Take 12 crystals that contain tantalum. We're looking for a mean nearest-neighbour distance of 2.0799 Å, to within 0.0200 Å. We compute one candidate at a time, with PBEsol in CP2K. What we know going in is the mean atomic mass of every candidate:

| candidate | structure | mean atomic mass (u) |
|---|---|---|
| TiTaC2 | P4/mmm | 63.21 |
| TaPtSi | half-Heusler | 134.71 |
| LaTaO4 | P2_1/c | 63.98 |
| Ca2TaAlO6 | I4/m | 38.41 |
| Ta4CoP | P4/mcc | 135.62 |
| TaNbN2 | P-6 | 75.47 |
| YTaO4 | Cmc2_1 | 55.64 |
| Ba4TiTa2FeO12 | I4/mmm | 60.35 |
| BaTaO3 | cubic perovskite | 73.26 |
| TaVO5 | P-1 | 44.56 |
| TaNbC | P3m1 | 95.29 |
| TaVSiC | R3m | 68.00 |

Earlier results for crystals that contain tantalum show a pattern. Those with a higher mean atomic mass mostly have a larger mean nearest-neighbour distance. We use that to pick the next candidate.

For TaNbC, the mean nearest-neighbour distance is 2.1755 Å. That's our starting point. Too high. So next we want a lower mean atomic mass. That's TaNbN2, at 75.47 u. It gives 2.0906 Å. Good. This is the crystal we wanted.